Objective: find the strain along [110] under uniaxial stress at which the band gap of Tl2CdSnTe4 (I-42m) reaches 0.315 eV within 0.006 eV. Each run is an LDA calculation in SIESTA. Prior to these calculations, all structures were relaxed with PBE. Runs are available only at the following settings: -1.5, -0.75, 0, +0.75 and +1.5 %.

Run 1, at +1.5 %: 0.373 eV. Run 1 was made at an extreme setting, and its result was too high. The search therefore continues on one side only, with 0 %. Result: 0.318 eV. The result agrees with the target of 0.315 eV within the tolerance. The search is complete after two runs.